**Finding the share of Ge replaced by Si at which Ni2PdPtGe4 (Pm) reaches a target lattice parameter a**

Using r2SCAN in the unnamed plane-wave code, we search for the share of Ge replaced by Si at which the lattice parameter a of Ni2PdPtGe4 (Pm) equals 5.41 Å within 0.01 Å. You can only run the calculation at the following settings: 0, 25, 50, 75 and 100 %.

Our first run is at 75 %. The result is 5.39 Å.

That is too low. One run does not show which way to go, so the second run is at 100 %. It gives 5.33 Å.

That moved away from the target. We therefore turn around and try 50 %, which gives 5.41 Å.

This lies within the tolerance of the target, so no further runs are needed.